Matching a desired mean nearest-neighbour distance within crystals of three elements

Among 14 crystals of three elements, we look for one with a mean nearest-neighbour distance of 2.481 Å within 0.040 Å. The mean nearest-neighbour distance is calculated for one candidate at a time with PET-OMAD-S in UPET 0.3.1. The candidates and their known mean atomic masses are listed below.

| candidate | mean atomic mass (u) |
|---|---|
| LiCu2Si (Heusler) | 40.5 |
| GaAlAs2 (R-3m) | 61.6 |
| LiAlAu2 (Heusler) | 107.0 |
| Si4Ge5Sn (Cm) | 59.4 |
| LaScSn (I4/mmm) | 100.9 |
| LuNbO4 (P-4m2) | 55.3 |
| Ta5SbAs3 (Cm) | 139.0 |
| Ga2InN3 (Cm) | 49.4 |
| ZrWSi (Ima2) | 101.0 |
| Cs3LiF4 (Pm-3m) | 60.2 |
| MgSiO3 (Cmcm) | 20.1 |
| HfSi2N4 (Pm) | 41.5 |
| Na3BrO (Pm-3m) | 33.0 |
| Pb2TeSe (P-4m2) | 155.2 |

For crystals of three elements, earlier results link the mean atomic mass to the mean nearest-neighbour distance. Those with a higher mean atomic mass mostly have a larger mean nearest-neighbour distance. The search makes use of this trend. For LiAlAu2, the first candidate, the mean nearest-neighbour distance is 2.687 Å. The value lies above the target. The next choice is LaScSn, with a lower mean atomic mass of 100.9 u. It gives 3.132 Å. Contrary to the expected trend, LaScSn lies further from the target. The mean atomic mass alone does not decide the outcome. Since the value is too high, LiCu2Si is taken next for its lower mean atomic mass of 40.5 u. The result is 2.460 Å. This crystal meets the target within the tolerance. The search is complete.